Selecting a crystal with a target minimum direct gap from crystals that contain magnesium

We searched 10 crystals that contain magnesium for a crystal whose minimum direct gap equals 0.8 eV to within 0.1 eV, calculating one candidate at a time with PBEsol in FLEUR MaX-R8.1. The following table gives the mean atomic mass of each candidate, which was available beforehand.

| candidate | structure | mean atomic mass (u) |
|---|---|---|
| MgZnAl4Se8 | F-43m | 59 |
| Mg4ZnCdO6 | P2/m | 31 |
| Mg3Zn2O5 | Immm | 28 |
| MgHgS2 | R-3m | 72 |
| Mg3ZnO4 | P4/mmm | 25 |
| Mg6AsP3 | R-3m | 31 |
| MgSe | rock salt | 52 |
| Mg2SeS | Pmmn | 40 |
| Mg3Te2Se | P3m1 | 68 |
| MgCdTeSe | P3m1 | 86 |

Among crystals that contain magnesium, earlier results showed that the minimum direct gap was mostly smaller where the mean atomic mass was higher, and candidates were chosen accordingly.

The search began with MgZnAl4Se8, which gave 1.7 eV.

The result was too high, so a crystal with a higher mean atomic mass was chosen next: MgCdTeSe, with a mean atomic mass of 86 u. It gave 0.8 eV.

This crystal was therefore the one sought, and the search ended.